The goal is to find, among 10 films with (11-20) faces, a crystal with a net spin moment per atom of 0.80 μB. A deviation of 0.04 μB is accepted. The net spin moment per atom of each candidate is computed separately with LDA in the unnamed code. The table below gives the density of states near the Fermi level of each candidate, taken from earlier calculations.

| candidate | crystal structure | film | DOS within 0.2 eV of the Fermi level (states/eV per atom) |
|---|---|---|---|
| NaFeO2(11-20) | R-3m | 4.3 Å | 0.474 |
| CaMn2AsP(11-20) | P3m1 | 7.5 Å | 0.574 |
| MnMoN2(11-20) | P6_3/mmc | 4.2 Å | 0.774 |
| CoPt(11-20) | R-3m | 8.0 Å | 1.315 |
| CdNiO2(11-20) | P3m1 | 6.5 Å | 0.489 |
| FeCo2Pt3(11-20) | – | 8 Å, Fe at the surface | 1.198 |
| TiAlO3(11-20) | R3c | 4.9 Å | 0.344 |
| Co2NiPt3(11-20) | – | 8 Å, Ni at the surface | 1.437 |
| Fe3CoNiPt(11-20) | P3m1 | 7.9 Å | 1.038 |
| Co2Pt3Ir(11-20) | – | 8 Å, Ir at the surface | 1.460 |

Earlier results indicate a rule for films with (11-20) faces. Those with a higher density of states near the Fermi level mostly show a larger net spin moment per atom. The search relies on this rule.

1. We start with Co2NiPt3(11-20). The calculation gives 0.93 μB.
2. The result exceeds the target. So we choose CoPt(11-20), whose density of states near the Fermi level is lower at 1.315 states/eV per atom. Its result is 1.12 μB.
3. CoPt(11-20) does not follow the rule of thumb. Its result lies further from the target, so other factors besides density of states near the Fermi level matter. Since the value lies above the target, I choose a crystal with a lower density of states near the Fermi level. This is Fe3CoNiPt(11-20) (1.038 states/eV per atom), which gives 1.75 μB.
4. The result for Fe3CoNiPt(11-20) moved away from the target, against the rule of thumb. So density of states near the Fermi level is not all that counts. To lower the value, a candidate with a lower density of states near the Fermi level was selected. TiAlO3(11-20), with 0.344 states/eV per atom, gave 0.20 μB.
5. From a linear estimate through the last two points, the target lies at a density of states near the Fermi level of about 0.613 states/eV per atom. CaMn2AsP(11-20), at 0.574 states/eV per atom, comes closest and returns 0.81 μB.

This is the crystal that was looked for. No further candidates need to be checked.